Problem: at which biaxial strain in its plane does the film height of PtSe2 (single layer) reach 2.654 Å, to within 0.010 Å? We answer this with SevenNet-0 calculations in SevenNet 0.13.0. Keep in mind that calculations are available only at -2, -1, 0, +1 and +2 %, so the answer has to be one of these settings.

We start at −2 % and obtain 2.784 Å. Result of the first run, at an extreme setting: too high. Settings on one side are therefore excluded, and −1 % is run next. It gives 2.722 Å. The linear estimate through the last two runs is about +0.1 %. At 0 %, the nearest setting available, the result is 2.660 Å. The result lies within the tolerance, and we are done.

To close, the table shows all runs in the order in which they were made.

\begin{tabular}{lr}
\hline
strain (\%) & height (Å) \\
\hline
-2 & 2.784 \\
-1 & 2.722 \\
0 & 2.660 \\
\hline
\end{tabular}